Using vdW-DF-C09 in SIESTA, I searched for the biaxial strain in the (010) plane at which the calculated band gap of Mg6ZnCdO8 (P2/m) equals 2.581 eV to within 0.009 eV. Calculations can be carried out only at the following settings: 0, +0.5, +1 and +1.5 %.

The first run, at 0 %, gave 2.680 eV. Starting from an extreme setting gave a value that was too high. With every remaining setting on one side, +1 % was tried next, and the result was 2.579 eV. This is close enough to 2.581 eV to fall within the tolerance, so no further runs were needed.